Which of the 13 crystals that contain aluminium has a minimum direct gap of 2.0 eV, within 0.1 eV? To answer this, candidates were calculated one after another with optB86b-vdW in VASP 6.6.1. The structures were not relaxed in this step but had already been optimised with r2SCAN.

The mean atomic mass of every candidate is known in advance and is given in the following table.

```
candidate          mean atomic mass (u)
Al3As2P (Cmc2_1)                  43.63
AlIn2Cu3O6 (C2/m)                 45.27
Sc3AlN4 (Pm)                      27.23
YSc2AlN4 (R3m)                    32.73
ZrAl2PbO6 (R32)                   44.84
GaAlN2 (R3m)                      31.18
AlGa3P4 (R3m)                     45.01
ZnAlGaSe4 (I-4)                   68.28
AlN (wurtzite)                    20.49
Al2O3 (Cmc2_1)                    20.39
ZrAl2O5 (Cmcm)                    28.15
ScAl3O6 (Cm)                      22.19
Al2O3 (R-3c)                      20.39
```

Earlier data for crystals that contain aluminium suggest that the mean atomic mass and the minimum direct gap vary in opposite directions: where the mean atomic mass is higher, the minimum direct gap is mostly smaller. The choice of candidates followed this pattern.

For the first candidate, ScAl3O6, the calculation gave 4.3 eV.

With the result above the target, the search moved to Al3As2P, whose mean atomic mass is higher at 43.63 u, and obtained 2.0 eV.

This crystal thus satisfies the target of 2.0 eV and concludes the search.